Biaxial strain in the (001) plane required for a given band gap of Li4TiCO6 (C2)

The target is a band gap of 4.861 eV ± 0.009 eV for Li4TiCO6 (C2). The biaxial strain in the (001) plane is varied, and each setting is evaluated with r2SCAN in VASP 6.6.1. No settings other than -3, -2, -1 and 0 % are accessible in the calculations.

Starting at -2 % gave 4.834 eV.

As the result lies below the target and the trend is not yet known, a second point was calculated at -3 %, with the result 4.857 eV. The target of 4.861 eV is thereby met within the tolerance, and the search was stopped.